Our question is simple to state: what pressure brings the elastic constant C12 of GeO2 (rutile) to 202.30 GPa, to within 8.00 GPa? Calculations with PET-OMAD-S in UPET will tell us. Runs are available at 0, 4, 8 and 12 GPa and at no other settings.

We start at 0 GPa and get 179.71 GPa.
The value from the first run, made at the end of the range, is too low. The remaining settings all lie on one side, so 8 GPa comes next. It yields 261.14 GPa.
Drawing a straight line through the last two results, we expect the target near 2.2 GPa. We run at 4 GPa, the closest setting we can use, and get 219.53 GPa.
The search ends without a match. The settings 0 GPa and 4 GPa sit next to each other, and the target of 202.30 GPa falls between their results, yet both miss the tolerance. Of the two, 4 GPa comes closest with 219.53 GPa. If we draw a straight line between the two results, it meets the target at roughly 2.3 GPa.